We want the share of In replaced by Al at which GaIn3P4 (P-43m) has a maximum zone-centre vibration frequency of 422.19 cm⁻¹, with a tolerance of 4.00 cm⁻¹. Each run is a PBEsol calculation in Quantum ESPRESSO 7.5. Runs can be done at 0, 33.3, 66.7 and 100 %, and at no other setting.

The first setting tried is 0 %, which gives 327.72 cm⁻¹. The result of the first run, made at the edge of the range of settings, was below the target. This leaves settings on one side only. Of these, 33.3 % is run next, with the result 405.53 cm⁻¹.

The result moved toward the target but did not reach it. So we go further, to 66.7 %, and get 424.44 cm⁻¹. The value is close enough to the target of 422.19 cm⁻¹, so no further run is needed.